Task: find the pressure at which the minimum optical phonon frequency of Sc2AlInN4 (Cm) reaches 156 cm⁻¹, within 1 cm⁻¹. Calculations with PBE in the unnamed plane-wave code answer this. The available settings are 0, 2.5, 5 and 10 GPa, and nothing in between can be run.

Run one: 5 GPa, giving 151 cm⁻¹.

That is too low. One run cannot show which way to go, so a second one follows at 10 GPa. It gives 156 cm⁻¹. Here the search ends, since the result is within the tolerance.